Using LDA in FLEUR MaX-R8.1, we look for the strain along [11-20] under uniaxial stress that brings the minimum direct gap of Se (P3_221) to 0.35 eV, allowing a tolerance of 0.01 eV. Before these calculations, the crystal structures had been relaxed with PBE+D3(BJ). It should be kept in mind that the calculations were restricted to -1.6, -0.8, 0, +0.8 and +1.6 %.

A first calculation at 0 % gives a value of 0.38 eV. Being above the target, this result calls for a second run to fix the direction. At -1.6 %, the value is 0.31 eV. A straight line through the last two runs reaches the target at about -0.69 %. The nearest available setting is -0.8 %, which gives 0.34 eV. That result is close enough to the target, so no further runs are needed. In total the search took three runs.